Screening crystals that contain nickel for a given longitudinal speed of sound

Target: a longitudinal speed of sound of 5.8 km/s, within 0.1 km/s, among 9 crystals that contain nickel. Candidates are computed one by one using PET-OMat-S in UPET 0.3.1.

Known values of the mean atomic mass for the candidates:

| candidate | structure | mean atomic mass (u) |
|---|---|---|
| NiHg2 | P4/mmm | 153.29 |
| AlNiCu | Pmmm | 49.74 |
| AlNi6Au | P4/mmm | 72.01 |
| Ni3SeS | R32 | 57.42 |
| MnFeNi | I4mm | 56.49 |
| Ni6SiTe2 | I4mm | 70.60 |
| ZnNiGe2 | P-3m1 | 67.33 |
| MnFe2CoNi6Pd6 | I4mm | 76.01 |
| Ti2CoNiO6 | R3 | 30.94 |

The choice is guided by earlier results for crystals that contain nickel: where the mean atomic mass is higher, the longitudinal speed of sound is mostly lower.

First up is MnFe2CoNi6Pd6: 4.8 km/s.

Below the target, hence AlNiCu next, whose mean atomic mass of 49.74 u is lower. Result: 5.6 km/s.

A straight line through the last two results puts the target at a mean atomic mass of about 43.17 u. Closest among those left is Ti2CoNiO6 (30.94 u), which gives 7.4 km/s.

The search ends without a match. The results so far and the search rule put the wanted mean atomic mass between 30.94 u and 49.74 u, and no untried candidate falls in that range. The closest result was that of AlNiCu, at 5.6 km/s.